Which of the crystals of space group Pm has the minimum direct gap we are after?

We have 11 crystals of space group Pm and want one whose minimum direct gap is 0.78 eV, give or take 0.10 eV. The minimum direct gap is calculated with GPAW at the RPBE level, one crystal at a time. A separate method, PBEsol, was used to relax the crystal structures before these calculations were run.

The table below lists the mean atomic mass of each candidate, which is already known.

| candidate | mean atomic mass (u) |
|---|---|
| ZrZnAl2N4 | 33.32 |
| ZrTi3O8 | 30.23 |
| Al6Sb5As | 70.47 |
| AlGa3SbAs2P | 67.34 |
| Al2GaInAs3P | 61.78 |
| CdZnS2 | 60.48 |
| CrSnO5 | 35.81 |
| HfTi3O8 | 37.51 |
| Si2GeSn3N8 | 42.64 |
| Al5Ga2InSb2As6 | 67.64 |
| MoSnO5 | 42.09 |

We can use earlier results for crystals of space group Pm here: those with a higher mean atomic mass mostly have a smaller minimum direct gap, so this guides the choice.

Our first calculation is for ZrTi3O8, and it gives 3.26 eV. That is too high, so we pick a crystal with a higher mean atomic mass: Al6Sb5As, whose mean atomic mass is 70.47 u. It gives 0.83 eV. That is close enough to the target of 0.78 eV, so the search ends with this crystal.